Target density among crystals that contain zirconium

Which of 11 crystals that contain zirconium has a density of 5.70 g/cm³, within 0.10 g/cm³? The density is calculated with PBE+D3(BJ) in VASP, one candidate at a time. The candidates and their known mean atomic mass are as follows.

```
candidate    structure  mean atomic mass (u)
ZrMoTe4         Pmn2_1                116.26
Zr2Te3Se         P-3m1                107.37
Zr2BrN2Cl          R3m                 54.30
ZrHfSeS3          P3m1                 74.14
ZrPtS4            C2/m                 69.09
ZrS2              Pa-3                 51.78
ZrHf3Te4Se4         Cm                121.08
Zr2VTe3Se3        P3m1                 94.79
ZrPtS4            P2/m                 69.09
ZrTe2             Pa-3                115.47
ZrPtS4            P2/c                 69.09
```

Among crystals that contain zirconium, those with a higher mean atomic mass have mostly had a higher density in earlier results, and the search uses this as a guide.

1. For Zr2VTe3Se3, the first candidate, the density comes out as 6.38 g/cm³.
2. This is above the target, so the next candidate has a lower mean atomic mass: ZrPtS4 (C2/m), with a mean atomic mass of 69.09 u. It gives 5.71 g/cm³.

This crystal therefore meets the criterion, and the search stops after two runs.